For Pd (fcc), the share of Pd replaced by Pt is sought at which the bulk modulus equals 250.26 GPa to within 4.00 GPa. The runs were made in SIESTA 5.4.2 with PBE. Runs are possible at 0, 25, 50, 75 and 100 % and at no other settings.

A first run was made at 25 %, giving 190.76 GPa. A second run at 75 % was needed, because the value was too low and one run alone gives no direction. It yielded 226.95 GPa.

The next run was made further along, at 100 %, because the last step had not gone far enough. It gave 250.10 GPa. The value is accepted, since it falls within the tolerance of the target. The search ends after three runs.